# Finding the pressure at which LuMn4Al8 (I4/mmm) reaches a target lattice parameter c

The goal is to find the pressure that brings the lattice parameter c of LuMn4Al8 (I4/mmm) to 4.877 Å, with a tolerance of 0.004 Å. Each run is a PBE calculation in CP2K 2026.2. You can only run the calculation at the following settings: 0, 2, 4 and 8 GPa.

We start at 8 GPa and get 4.816 Å.

At this point the result is too low, and pressure usually shortens the lattice parameters. The search therefore continues with 2 GPa, which yields 4.876 Å.

That meets the target of 4.877 Å within the tolerance, and the search ends.